The search determines the biaxial strain in the (001) plane at which the Fermi velocity of Rh (fcc) reaches 6.41 ×10⁵ m/s to within 0.01 ×10⁵ m/s, using AM05 calculations in VASP. The computed data cover only the settings -3, -2, -1 and 0 %.

Run one, at 0 %, gives 6.28 ×10⁵ m/s. The next run uses -2 % and gives 6.42 ×10⁵ m/s. It lies on the only remaining side, because the first run, at an extreme setting, was too low. As this lies within the tolerance, no further runs are needed. The search took two runs. Interpolation between the runs places the exact value of 6.41 ×10⁵ m/s at about -1.86 %.